# A target band gap among crystals that contain sodium

There are 9 crystals that contain sodium to choose from. We want a band gap of 4.6 eV, with a tolerance of 0.2 eV. GPAW computes one candidate at a time with PW91.

The table gives the volume per atom for each candidate. These values come from earlier calculations.

```
candidate  structure  volume per atom (Å³)
Na2YTe2F        Cmmm                28.769
NaBiS2        P4/mmm                23.259
NaBiS2          R-3m                24.410
NaF        rock salt                12.772
KNaTa2O6          R3                14.527
NaCrS2          R-3m                18.062
Na4HF3         Pm-3m                13.001
Na2ScTe2F       Cmmm                25.803
Na2HF         P4/mmm                13.279
```

Among crystals that contain sodium, a larger volume per atom mostly goes with a smaller band gap. Earlier results show this. We use it to pick the next candidate. The first calculation is for NaF. It yields 6.2 eV. The value is too high. We choose NaCrS2, whose volume per atom is larger, at 18.062 Å³. It returns 1.1 eV. A linear estimate asks for a volume per atom of about 14.432 Å³. Of the remaining crystals, KNaTa2O6 is nearest, with 14.527 Å³. This gives 4.5 eV. This crystal fits. The search is complete after three runs.